For W3MoO12 (I4mm), the pressure that brings the change in volume per atom to −1.80 % within 0.20 % was sought through calculations with CHGNet 0.3.0 in the chgnet package. Results can be obtained at 3, 6, 9 and 12 GPa, and at no other settings.

At 6 GPa, the first calculation yielded −3.51 %. As the value was too low and the direction of change was not yet known, a second run was made at 12 GPa. It gave −6.10 %. By a linear estimate, the target is reached at about 2.0 GPa. The run at the nearest setting, 3 GPa, yielded −1.90 %. The target of −1.80 % was thus met within the tolerance, and no further runs were made.